Setting the band gap of Zr3HfO8 (P-4m2) by adjusting the biaxial strain in the (001) plane

Which biaxial strain in the (001) plane brings the band gap of Zr3HfO8 (P-4m2) to 3.85 eV, give or take 0.02 eV? The calculations below, done with PBEsol in GPAW, settle it. Keep in mind that calculations could only be done for 0, +0.5, +1 and +1.5 %.

A first run at 0 % yields 4.07 eV. With the first run at the end of the range already too high, the search could only move one way. Running +0.5 % gave 3.96 eV.

From a linear estimate through the last two runs, the target should be near +1.00 %. The closest available setting, +1 %, gives 3.86 eV. Close enough: the result is within tolerance, and three runs were needed in total.